# Candidates with a given maximum atomic spin moment from films with (110) faces

The target is a maximum atomic spin moment of 1.317 μB, with a tolerance of 0.100 μB, among 8 films with (110) faces. Each candidate is calculated in turn with r2SCAN+rVV10 in the unnamed code. For the crystal structures, a prior relaxation with PBE was used.

From earlier calculations, the candidates have the following values of the density of states near the Fermi level.

| candidate | crystal structure | film | DOS within 0.2 eV of the Fermi level (states/eV per atom) |
|---|---|---|---|
| MnCo2Ni(110) | Pmm2 | 8.2 Å | 0.794 |
| ScTaCo2(110) | P4/mmm | 6.5 Å | 0.581 |
| Fe4Ni(110) | I4/m | 13.5 Å | 0.760 |
| TiZn2Ni2Au(110) | P4mm | 8.4 Å | 0.577 |
| MnFeNi(110) | I4mm | 6.9 Å | 0.666 |
| Co2PdPt(110) | Pmmm | 6.5 Å | 0.898 |
| Co(110) | fcc | 5.0 Å | 1.045 |
| Al2CoRh(110) | P4/mmm | 10.4 Å | 0.297 |

Within films with (110) faces, earlier results point to a larger maximum atomic spin moment for those with a higher density of states near the Fermi level, in most cases. This serves as a guide in the search.

1. First in line is Fe4Ni(110), with a maximum atomic spin moment of 3.193 μB.
2. With the result too high, Al2CoRh(110) follows, having a lower density of states near the Fermi level of 0.297 states/eV per atom. It gives 1.137 μB.
3. The result falls short of the target. Moving to a higher density of states near the Fermi level, the next candidate is ScTaCo2(110) (0.581 states/eV per atom), which gives 1.276 μB.

With this result, the search has found its crystal.